### Screening crystals of four elements by mean nearest-neighbour distance

Using PET-MAD-S 1.6 in UPET, we calculate the mean nearest-neighbour distance of 11 crystals of four elements one at a time until one reaches 2.7643 Å, within 0.0300 Å.

The table lists the mean atomic mass of each candidate, which we already know.

\begin{tabular}{lrr}
\hline
candidate & structure & mean atomic mass (u) \\
\hline
YSc4AlN6 & Pm & 31.6 \\
HfSi3Ge2N8 & Pm & 37.1 \\
PdPtBiSb & P3m1 & 158.1 \\
Zr2HfNbO8 & Pmm2 & 48.5 \\
Al4InSb2P3 & Cm & 55.9 \\
K2InBO4 & F-43m & 33.5 \\
Si4GePb2C5 & Pm & 55.0 \\
Zn5SnTeSe5 & P3m1 & 80.7 \\
Ga3Au2Ir2Sn3 & Pm & 134.4 \\
SiGeSn2O8 & R3m & 38.8 \\
HfTi2CN2 & I4mm & 52.4 \\
\hline
\end{tabular}

The choice follows a trend seen in earlier results for crystals of four elements. Those with a higher mean atomic mass mostly have a larger mean nearest-neighbour distance.

1. The first candidate is SiGeSn2O8. It gives 1.6988 Å.
2. The result falls short, so we pick PdPtBiSb, whose mean atomic mass is higher at 158.1 u. We obtain 2.7721 Å.

This crystal meets the requirement, and we end the search.